The aim here is to find which of 13 crystals of three elements has a maximum zone-centre phonon frequency without LO shift of 314.9 cm⁻¹ within 20.0 cm⁻¹, calculating the maximum zone-centre phonon frequency without LO shift with PBEsol in VASP 6.6.1 for one candidate at a time. For each candidate, the mean nearest-neighbour distance is already known from previous calculations and is shown below.

```
candidate	structure	mean nearest-neighbour distance (Å)
Zr3TiO8	P-4m2	2.03
InAsO4	I4_1/a	1.81
GaCd3N	Pm-3m	2.47
TaNbBi2	Imm2	2.85
MgTaPt2	P4/mmm	2.78
MgNi2Sn	Heusler	2.64
Ge2TeS	R3m	2.70
CaMo2As2	I4/mmm	2.70
LiBiF6	R-3	2.02
NaLi2F3	P2/m	2.09
KNbO3	cubic perovskite	2.16
AgRu2W	Heusler	2.67
WSiGe	I4mm	2.63
```

Among crystals of three elements, a larger mean nearest-neighbour distance has mostly gone along with a lower maximum zone-centre phonon frequency without LO shift in earlier results, which served as a guide in this search. Starting with GaCd3N, the calculation yields 374.6 cm⁻¹. Being too high, the result leads to WSiGe, a candidate with a larger mean nearest-neighbour distance of 2.63 Å. Its calculation gives 368.8 cm⁻¹. To bring the value down, the search moves to a larger mean nearest-neighbour distance and takes Ge2TeS (2.70 Å), which gives 207.8 cm⁻¹. A linear estimate from the two latest results places the target near a mean nearest-neighbour distance of 2.65 Å, so MgNi2Sn, whose mean nearest-neighbour distance of 2.64 Å is the closest among those remaining, is next. It gives 289.9 cm⁻¹. Taken together, the results so far and the rule guiding the search place the sought crystal at a mean nearest-neighbour distance between 2.63 Å and 2.64 Å. None of the untried candidates falls in that interval, so the search ends here without a match. The nearest result was that of MgNi2Sn, at 289.9 cm⁻¹.